The aim here is to identify, among 12 crystals that contain sodium, a crystal whose minimum direct gap equals 3.60 eV within 0.10 eV. Candidates are calculated one after another with mBJ in VASP 6.6.1. The crystal structures had been relaxed beforehand with r2SCAN.

Each candidate is listed below with its mean atomic mass, which does not need to be calculated.

| candidate | structure | mean atomic mass (u) |
|---|---|---|
| NaLiSb2Se4 | Pmm2 | 74 |
| NaScSe2O6 | Pnma | 32 |
| NaNbO3 | cubic perovskite | 33 |
| NaSrHfNbO6 | F-43m | 48 |
| Na4HgSb2 | R-3m | 77 |
| NaCuH2S2 | Pccm | 25 |
| NaMgAs | P4/nmm | 41 |
| Na3SbSeS3 | R3m | 46 |
| NaLiY2Se4 | Cm | 65 |
| NaZnCO3F | P-6m2 | 24 |
| Na2HgSe2 | I4/mmm | 81 |
| Na2BeSnS4 | I-4 | 38 |

The choice is guided by a trend in earlier results for crystals that contain sodium: those with a higher mean atomic mass mostly show a smaller minimum direct gap.

The first calculation, for NaZnCO3F, gives a minimum direct gap of 6.02 eV.

This result is too high, so a crystal with a higher mean atomic mass is taken next: NaLiY2Se4, with a mean atomic mass of 65 u. It gives 2.14 eV.

A straight line through the last two results places the target at a mean atomic mass of about 50 u. Of the remaining candidates, NaSrHfNbO6 comes closest, with 48 u, and gives 3.59 eV.

This crystal thus satisfies the criterion, and the search ends here.